## Finding the strain along [0001] under uniaxial stress that gives Ti3Al2W3C4 (P3m1) a chosen mean nearest-neighbour distance

For Ti3Al2W3C4 (P3m1), the question is at which strain along [0001] under uniaxial stress the mean nearest-neighbour distance reaches 2.2310 Å, within 0.0007 Å. Calculations with r2SCAN in VASP answer it one run at a time. Only the following settings can be computed: -1.6, -0.8, 0, +0.8 and +1.6 %.

The search opens at 0 %, with a result of 2.2274 Å. It is known that stretching a crystal usually moves its atoms apart. Because the result obtained so far is too low, the next run uses +0.8 %, and it yields 2.2311 Å.

This result is within the tolerance, which brings the search to an end. Interpolated between the runs, the point of exactly 2.2310 Å lies near +0.778 %.